The question is at which biaxial strain in the (0001) plane the volume per atom of TiTa8AlC6 (P-6m2) reaches 13.17 Å³. A tolerance of 0.03 Å³ is allowed. Calculations with PBEsol in VASP answer it. The available settings are -1.2, 0, +1.2 and +2.4 %. No others can be used.

First run: at 0 %, the value is 12.78 Å³. The value so far is too low. We know that stretching a crystal usually gives it more volume. The next setting is therefore +1.2 %. It gives 12.98 Å³. A linear estimate puts the target at about +2.3 %. The closest setting we can use is +2.4 %. This yields 13.18 Å³. The target of 13.17 Å³ is met within the tolerance. The search stops here.